## A search over the thickness of a film with (11-20) faces for a desired minimum direct gap in AgBr (wurtzite)

The aim is to determine the thickness of a film with (11-20) faces at which the minimum direct gap of AgBr (wurtzite) reaches 2.55 eV to within 0.04 eV. The question is addressed through calculations with r2SCAN in VASP 6.6.1. Structural relaxation had been carried out beforehand with PBEsol, and the resulting structures were used without further change. Runs were possible at 4.4, 8.7, 13.1 and 17.4 Å only, and the discussion below is confined to these settings.

Beginning at 8.7 Å, the first run returns 2.09 eV. The result is too low. Since one run alone does not indicate the direction in which to proceed, a further calculation follows at 13.1 Å, which yields 1.93 eV.

As the last step proved to be in the wrong direction, the search turns to 4.4 Å, on the other side, where the value is 2.54 eV. With this result, the target of 2.55 eV is met within the tolerance, and the search concludes after three runs.